At which strain along [0001] under uniaxial stress does the transverse strain of MgB2 (P6/mmm) reach 0.092 %, within 0.010 %? Calculations with vdW-DF-cx in SIESTA are used to find out. No setting other than -1.6, -0.8, +0.8 and +1.6 % is available for a run.

Run one is made at −0.8 % and gives 0.045 %. The value so far is too low. Since a crystal that is stretched in one direction usually shrinks across it, the next setting is −1.6 %. It gives 0.098 %.

The target was 0.092 %. This result is within the tolerance, so no further run is needed. Exactly 0.092 % would correspond, by interpolation, to about −1.509 %.